# Finding the biaxial strain in the (001) plane that gives HgSe (zinc blende) a target mean nearest-neighbour distance

We look for the biaxial strain in the (001) plane at which HgSe (zinc blende) has a mean nearest-neighbour distance of 2.682 Å, within 0.001 Å, and run PBEsol calculations in VASP 6.6.1 to find it. The data set contains runs at 0, +1.5, +3 and +4.5 % only.

At +3 %, the first calculation yields 2.675 Å.

The current value is too low, and stretching a crystal usually moves its atoms apart. The search therefore continues with +4.5 %, where it finds 2.682 Å.

This value falls within the tolerance of the target, so the search ends here after two runs.